Calculations with the unnamed code at the HSE06 level were carried out candidate by candidate to find which of 16 bismuth-doped crystals has a change in volume per atom of 2.021 % within 0.200 %.

For each candidate, the table below gives the distance to the site's neighbours obtained in earlier calculations.

```
candidate,crystal structure,defect,mean distance to neighbours (Å)
TaC,rock salt,"Bi-doped, cell of 54 atoms",2.321
SiS2,I-42d,"Bi-doped, cell of 48 atoms",2.575
Ba2SnO4,I4/mmm,"Bi-doped, cell of 35 atoms",2.194
Ga4SnSb2Te,I-42m,"Bi-doped, cell of 32 atoms",2.751
Ga2TeS2,I4_1md,"Bi-doped, cell of 40 atoms",2.712
Ti2Sn,P6_3/mmc,"Bi-doped, cell of 36 atoms",2.946
La2MgGeO6,R-3,"Bi-doped, cell of 70 atoms",2.141
Mo3Sn,Pm-3n,"Bi-doped, cell of 32 atoms",2.865
Mg2Pd3Si,R-3m,"Bi-doped, cell of 24 atoms",2.695
GaN,wurtzite,"Bi-doped, cell of 36 atoms",2.273
CdSnO3,Pnma,"Bi-doped, cell of 40 atoms",2.167
NbTe2,C2/m,"Bi-doped, cell of 27 atoms",2.926
MoN,WC type,"Bi-doped, cell of 36 atoms",2.403
Ti,P6/mmm,"Bi-doped, cell of 36 atoms",2.933
BaRuO3,R-3m,"Bi-doped, cell of 30 atoms",2.156
Cu2GeSe3,Imm2,"Bi-doped, cell of 30 atoms",2.628
```

Among bismuth-doped crystals, a larger distance to the site's neighbours has mostly gone with a smaller change in volume per atom in earlier results, and the choice of candidates is guided by this.

For the first candidate, Bi-doped Ga4SnSb2Te, the calculation gives 0.165 %.

With the result below the target, we turned to Bi-doped MoN, whose distance to the site's neighbours of 2.403 Å is smaller, and found 3.976 %.

On a linear estimate from the two most recent results, the target corresponds to a distance to the site's neighbours near 2.582 Å. The closest remaining candidate is Bi-doped SiS2, at 2.575 Å. Its result is 3.065 %.

On a linear estimate, the target should be met at a distance to the site's neighbours near 2.772 Å. Bi-doped Ga2TeS2, with a distance to the site's neighbours of 2.712 Å, is the nearest of the remaining crystals and gives 0.135 %.

A linear estimate from the last two results places the target near a distance to the site's neighbours of 2.624 Å. The closest remaining candidate is Bi-doped Cu2GeSe3, with 2.628 Å. It gives 2.059 %.

Since this lies within the tolerance, this crystal is the one that was looked for, and five runs were needed in all.